Using GPAW with RPBE, the search determines the thickness of a film with (110) faces at which the minimum direct gap of PbTe (rock salt) equals 1.3 eV, within a tolerance of 0.1 eV. A prior relaxation with LDA provided the crystal structures on which these calculations are based. Runs are possible only at the following settings: 4.5, 9, 13.5 and 18.1 Å.

At 18.1 Å, the starting point, the result is 0.8 eV. With the starting setting at the edge of what is available and its result below the target, the search can only proceed in one direction. It moves to 13.5 Å, where the calculation returns 0.9 eV. Continuing in the same direction, which proved correct but insufficient, the run at 9 Å yields 1.0 eV. The last step moved the value in the right direction but not far enough, so the next run goes further, to 4.5 Å, and gives 1.3 eV. The result is within the tolerance, so the workflow accepts it and stops the search.

All of these runs are collected in the following table, in the sequence in which they were carried out.

| thickness (Å) | minimum direct gap (eV) |
|---|---|
| 18.1 | 0.8 |
| 13.5 | 0.9 |
| 9 | 1.0 |
| 4.5 | 1.3 |